Calculations with PBEsol in VASP 6.6.1 are used to determine the shear strain between [100] and [001] at which MgZn2Te3 (P-4m2) reaches a mean nearest-neighbour distance of 2.655 Å, allowing a deviation of 0.001 Å. Calculations are available only at 0, +2.25, +4.5 and +6.75 %, so the answer can be given only in terms of these settings.

The first run, at +4.5 %, gives 2.660 Å. Since the result is too high and the direction of change is not yet known, a second run is carried out at +2.25 %, which yields 2.666 Å.

A linear estimate based on the last two runs puts the target near +6.4 %. Since the closest setting available is +6.75 %, the run is made there, with a result of 2.655 Å. This falls within the tolerance around the target of 2.655 Å, so the search closes after three runs.